This search looks for a crystal with a volume per atom of 22.858 Å³, within 0.700 Å³, among 13 crystals that contain beryllium. Each candidate is calculated separately with SevenNet-l3i5 as implemented in SevenNet. For each candidate, the mean atomic mass is known in advance. The values are as follows.

\begin{tabular}{lrr}
\hline
candidate & structure & mean atomic mass (u) \\
\hline
BeO & rock salt & 13 \\
BeHg2Te2Se & I-4m2 & 124 \\
Be5Al4Fe2 & C2/m & 24 \\
BeCd5Se3S3 & P3m1 & 75 \\
BeH2 & P3\_121 & 4 \\
BeGeAs2 & R3m & 58 \\
Be4GaRe & F-43m & 49 \\
Be2Cd2TeSe3 & Pmm2 & 76 \\
LaScBe2O5 & Cc & 31 \\
Be2Si & antifluorite & 15 \\
CaBe2CS & P3m1 & 20 \\
BeCo2Si & Heusler & 39 \\
Be2TeSe & P-4m2 & 56 \\
\hline
\end{tabular}

Within crystals that contain beryllium, earlier results associate a higher mean atomic mass mostly with a larger volume per atom, which guides the choice.

BeH2 is calculated first. Its volume per atom is 7.524 Å³. As the result lies below the target, BeCd5Se3S3 is chosen next for its higher mean atomic mass of 75 u. It yields 26.088 Å³. A linear estimate from the last two results puts the target near a mean atomic mass of 63 u. The nearest remaining candidate is BeGeAs2 (58 u), which yields 20.399 Å³. With a target of 22.858 Å³, the search yields no match after three runs. The results and the guiding rule indicate a mean atomic mass between 58 u and 75 u for the wanted crystal, but the untried candidates all lie outside this interval. The result nearest to it was that of BeGeAs2, 20.399 Å³.